The question is: what biaxial strain in the (001) plane brings the density of MgF2 (rutile) to 3.065 g/cm³, to within 0.006 g/cm³? The calculations use optB88-vdW in SIESTA. The available settings are -3, -2, -1 and 0 %. Values between them cannot be run.

The first setting tried is -3 %, which gives 3.183 g/cm³. At this point the result is too high. It is known that stretching a crystal usually lowers its density. Applying this, the next setting is -2 %, and the run gives 3.140 g/cm³. A linear estimate from the last two runs puts the target near -0.3 %. We use the closest available setting, 0 %. It gives 3.061 g/cm³. The value is close enough to the target of 3.065 g/cm³, so no further run is needed.

Here are all the runs from the steps above, in the order in which they were made.

```
strain (%)	density (g/cm³)
-3	3.183
-2	3.140
0	3.061
```